Which of 11 crystals that contain rubidium reaches a minimum direct gap of 2.1 eV, within 0.1 eV? Each candidate is calculated in turn with PBE in VASP.

For each candidate the formation energy is known from earlier calculations and appears in the following table.

<table>
<tr><th>candidate</th><th>structure</th><th>formation energy (eV/atom)</th></tr>
<tr><td>RbNaBi2O4</td><td>C2</td><td>−1.34</td></tr>
<tr><td>Cs2RbLaCl6</td><td>Fm-3m</td><td>−2.19</td></tr>
<tr><td>CsRbGa2S4</td><td>C2</td><td>−1.04</td></tr>
<tr><td>RbLiSe</td><td>half-Heusler</td><td>−0.87</td></tr>
<tr><td>RbNaSe</td><td>half-Heusler</td><td>−0.97</td></tr>
<tr><td>RbLaZr2O6</td><td>P4/mmm</td><td>−3.19</td></tr>
<tr><td>RbFeTe2</td><td>C2/c</td><td>−0.49</td></tr>
<tr><td>RbK3SeS4</td><td>R3m</td><td>−0.68</td></tr>
<tr><td>RbLiNb2O6</td><td>R32</td><td>−2.44</td></tr>
<tr><td>Rb3K3Cu2O2</td><td>P-4m2</td><td>−0.40</td></tr>
<tr><td>RbGeI3</td><td>P2_1/m</td><td>−0.91</td></tr>
</table>

For crystals that contain rubidium, earlier results show that a higher formation energy mostly goes with a smaller minimum direct gap, and this guides the choice. First, Cs2RbLaCl6 is calculated, giving 4.9 eV. Since the result is too high, Rb3K3Cu2O2 is taken next, with its higher formation energy of −0.40 eV/atom. It gives 0.2 eV. Drawn through the last two results, a straight line meets the target at a formation energy of about −1.12 eV/atom. Nearest among those left is CsRbGa2S4, at −1.04 eV/atom. It yields 2.9 eV. The last two results, joined by a straight line, point to a formation energy of about −0.85 eV/atom. Of the remaining crystals, RbLiSe, with −0.87 eV/atom, is closest and gives 2.1 eV. The result meets the target of 2.1 eV within the tolerance, so this is the crystal sought.